**The pressure that gives BiFeO3 (R3c) a chosen mean nearest-neighbour distance**

We seek the pressure for which the mean nearest-neighbour distance of BiFeO3 (R3c) equals 2.0578 Å within 0.0008 Å. The calculations are done with PET-OMat-S using UPET. The set of possible settings was limited to 0, 2.5, 5, 7.5 and 10 GPa.

At 0 GPa, the calculation yields 2.0607 Å.

The result so far is too high. It is known that pressure usually brings the atoms closer together. The next run therefore uses 5 GPa. It gives 2.0541 Å.

A straight line through the last two runs reaches the target at about 2.2 GPa. The nearest available setting is 2.5 GPa. It gives 2.0579 Å.

This is close enough to the target value of 2.0578 Å. The search therefore ends.

The runs described above are summarised here in the order in which they were performed.

| pressure (GPa) | mean nearest-neighbour distance (Å) |
|---|---|
| 0 | 2.0607 |
| 5 | 2.0541 |
| 2.5 | 2.0579 |